# Finding the strain along [010] under uniaxial stress at which Al2B4Sb2As3P (Cm) has the density we want

Take Al2B4Sb2As3P (Cm). We change its strain along [010] under uniaxial stress until the density is 4.680 g/cm³, within 0.009 g/cm³. The calculations are HSE06, done in the unnamed plane-wave code. There are runs at -3, -1.5, 0, +1.5 and +3 %. Those are the only settings we can use.

First try: 0 %. That gives 4.653 g/cm³. The value came out too low. What we know is that stretching a crystal usually lowers its density. So -3 % is the sensible next step. It gives 4.748 g/cm³. A linear estimate from the last two points puts the target near -0.9 %. We run at -1.5 %, the closest available setting. That gives 4.699 g/cm³. We have bracketed 4.680 g/cm³ between -1.5 % and 0 %. There is no setting between these two. Neither result is close enough. The best we have is -1.5 %, at 4.699 g/cm³. Interpolating linearly, the target would sit at about -0.9 %.